Here is how I found the pressure at which SrHfO3 (cubic perovskite) has a band gap of 3.711 eV, to within 0.004 eV. All runs were done with PBE in SIESTA. Runs are possible only at 0, 2, 4 and 8 GPa, so that is the set of settings to choose from.

The first run, at 0 GPa, gave 3.665 eV. With the first run at the very end of the range and its value too low, there was just one direction left to go. 4 GPa came next and gave 3.712 eV. Since this lies within the tolerance, the search was complete after two runs. Interpolating between the runs, exactly 3.711 eV would be reached at about 3.91 GPa.